## Tuning the change in volume per atom of ZrO (P-62m) by pressure

The aim is the pressure that brings the change in volume per atom of ZrO (P-62m) to −2.24 % within 0.30 %. The calculations use PBEsol in SIESTA. Calculations are available only at 5, 10, 15 and 20 GPa.

The calculation at 15 GPa, the starting point, gives −6.00 %. A single run leaves the direction open, and the value is below the target. We therefore calculate at 10 GPa as well and obtain −4.20 %. From the last two runs, a linear estimate puts the target at about 4.6 GPa. The closest available setting is 5 GPa, which gives −2.22 %. With this, the search for −2.24 % is complete after three runs.